The task is to find the share of Si replaced by Ge at which Si2N2O (Cmc2_1) has a lattice parameter b of 5.7061 Å, within 0.0100 Å. Each trial is a MACE-MPA-0 calculation in MACE. It should be borne in mind that the computations are limited to 0, 25, 50, 75 and 100 %.

A first calculation at 0 % yields 5.5486 Å. With the first run made at a limit of the range and its value too low, settings on only one side are left for consideration. 25 % is selected next. The result is 5.6217 Å. A linear estimate from the last two runs puts the target at roughly 54 %. The nearest setting we can use is 50 %, and there the result is 5.7024 Å. This is within the tolerance, so the search stops here.